### Searching crystals of space group C2/m for a chosen band gap

We search among 8 crystals of space group C2/m for one with a band gap of 1.927 eV. A difference of 0.080 eV is allowed. Each candidate is calculated in turn with PBE in VASP.

Below is the mean nearest-neighbour distance of each candidate, as found in earlier calculations.

| candidate | mean nearest-neighbour distance (Å) |
|---|---|
| Ta2NiSnO8 | 1.8879 |
| AlAuC2N4 | 1.4213 |
| Ta2O5 | 1.8885 |
| Cd2SeSO8 | 1.6965 |
| Ga4GeO8 | 1.8765 |
| Al5Ir | 2.6593 |
| Ge3Sn4 | 2.9310 |
| CoGe | 2.3970 |

We choose the next candidate with a rule from earlier results. For crystals of space group C2/m, the band gap is mostly smaller when the mean nearest-neighbour distance is larger.

The search begins with Al5Ir, which gives 0.000 eV. This is too low. So we pick a crystal with a smaller mean nearest-neighbour distance: Ga4GeO8, with 1.8765 Å. It gives 1.985 eV. It is within the tolerance, so the search ends with this crystal.